We searched for the share of Ga replaced by In that brought the lattice parameter b of AlGa4As4P (Imm2) to 20.120 Å, within 0.060 Å, using PET-OMat-S calculations in UPET. Runs could be carried out only at 0, 25, 50, 75 and 100 %.

The first run, at 50 %, gave 20.754 Å. Because the value was too high and one run could not tell the direction, the next run was placed at 75 %. It gave 21.075 Å. A straight line through the last two runs reached the target at about 1 %. The nearest available setting was 0 %, which gave 20.157 Å. That result was close enough to 20.120 Å, so the search stopped after three runs.